Our goal here: a density of 8.983 g/cm³ for W3Si5Ge (Cm), within 0.200 g/cm³, by choosing the right share of W replaced by Mo. All runs are done with PBE in SIESTA. Calculations are limited to this set: 0, 33.3, 66.7 and 100 %.

Starting at 66.7 %, we obtain 7.743 g/cm³. Too low so far. To see which way the value moves, we try 100 % and get 6.599 g/cm³.

A straight line through the last two runs reaches the target at about 31 %. The nearest setting available is 33.3 %, which gives 8.883 g/cm³. This is within the tolerance of the target, so the search stops here.